This section seeks the biaxial strain in the (001) plane that brings the band gap of Al4GaInAs6 (C222) to 1.006 eV, within 0.020 eV. The calculations are done with PBEsol in GPAW 26.7.0. Within this work, runs are possible at -1.2, 0, +1.2 and +2.4 % and at no other settings.

At 0 %, the first run yields 1.141 eV. One run does not reveal in which direction a lower value lies, so a second run is made at -1.2 %. The result is 1.165 eV. The last step went the wrong way, so the next run is at +1.2 %, on the other side. It gives 1.008 eV. With this value inside the tolerance, the search is complete after three runs.